## Biaxial strain in the (0001) plane required for a given minimum direct gap of Ga7InP8 (P3m1)

The aim is to find the biaxial strain in the (0001) plane at which Ga7InP8 (P3m1) has a minimum direct gap of 1.194 eV, within 0.020 eV. The minimum direct gap is calculated with r2SCAN in VASP 6.6.1. The geometries had been relaxed with LDA before the present calculations. The settings at which a run can be performed are 0, +1, +2 and +3 %, and no intermediate values are available.

Starting point: 0 %, with a result of 1.331 eV. Because the starting setting lies at the edge of the range and its result is too high, the remaining settings all lie on one side. Of these, +2 % is run next and yields 1.073 eV. Fitting a straight line to the last two results puts the target near +1.1 %. The run is made at +1 %, the nearest available setting, and gives 1.201 eV. The run at +1 % gives 1.201 eV, which meets the target of 1.194 eV. The search is complete after three runs.

For reference, the runs described above are listed below in order of execution.

```json
[
  {"strain (%)": 0, "minimum direct gap (eV)": 1.331},
  {"strain (%)": 2, "minimum direct gap (eV)": 1.073},
  {"strain (%)": 1, "minimum direct gap (eV)": 1.201}
]
```